# Screening crystals that contain copper for a set value of maximum zone-centre phonon frequency without LO shift

Using SevenNet-0 in SevenNet, we calculate the maximum zone-centre phonon frequency without LO shift of 16 crystals that contain copper one by one until one reaches 181.42 cm⁻¹ within 20.00 cm⁻¹. For guidance, the table gives the mean atomic mass of every candidate, already known.

```
candidate   structure  mean atomic mass (u)
SrTiCuO4         I4mm                 37.58
Al5Ni4Cu         P4/m                 43.32
HfCu2Si2       I4/mmm                 72.35
Mg2CuAgAs2      P-4m2                 61.65
CoCuSiGe       Pmn2_1                 55.80
SrCaCu2Bi4       P4mm                136.34
Fe2Ni5Cu         Pmmm                 58.59
Rb3K3Cu2O2      P-4m2                 53.28
RbGaCuN2        P-4m2                 49.35
V3Cu2          I4/mmm                 55.98
Zr6ZnCu          Pm-3                 84.53
Co2CuAg           R3m                 72.32
CoCu             P2/m                 61.24
CuSbSe2           R3m                 85.81
YVCoCu           Amm2                 65.58
Cs2CuAsI6       Fm-3m                116.57
```

For crystals that contain copper, earlier results link a higher mean atomic mass mostly to a lower maximum zone-centre phonon frequency without LO shift. The next candidate is chosen accordingly.

Starting with Al5Ni4Cu, we obtain a maximum zone-centre phonon frequency without LO shift of 314.46 cm⁻¹.

The result is above the target, so the next candidate has a higher mean atomic mass. YVCoCu, at 65.58 u, gives 240.81 cm⁻¹.

A straight line through the last two results puts the target at a mean atomic mass of about 83.53 u. Of the remaining candidates, Zr6ZnCu comes nearest (84.53 u) and gives 182.88 cm⁻¹.

That matches the target of 181.42 cm⁻¹, so this crystal is the one sought. The search ends after three runs.